Which of 13 crystals of space group Immm has a minimum direct gap of 1.51 eV, within 0.06 eV? Calculations in VASP with mBJ answer this, one candidate after another. All structures had already been relaxed with PBE. This is a different method from the one used for the values.

For every candidate, the mean atomic mass is known beforehand. The following table gives it.

| candidate | mean atomic mass (u) |
|---|---|
| YIn2N3 | 60.1 |
| Mg2ZnO3 | 27.0 |
| Mg2HgO3 | 49.5 |
| Lu2In3N5 | 76.4 |
| Sc2InN3 | 41.1 |
| La3Si2N3O4 | 48.2 |
| InPS3 | 48.4 |
| La3Ti2N3O4 | 51.5 |
| Lu2Al3N5 | 50.1 |
| La3Ge2N3O4 | 55.7 |
| YSc2N3 | 36.8 |
| Lu2Sc3N5 | 55.5 |
| Sc2AlN3 | 26.5 |

Earlier results for crystals of space group Immm help here. In them, mean atomic mass and minimum direct gap mostly move in opposite directions. The choice of candidate follows from this. We start with Lu2In3N5. The calculation gives 1.43 eV. This is below the target. A lower mean atomic mass should help. YIn2N3 has a mean atomic mass of 60.1 u, and its result is 1.49 eV. This is within the tolerance of the target. This crystal is the one we were looking for.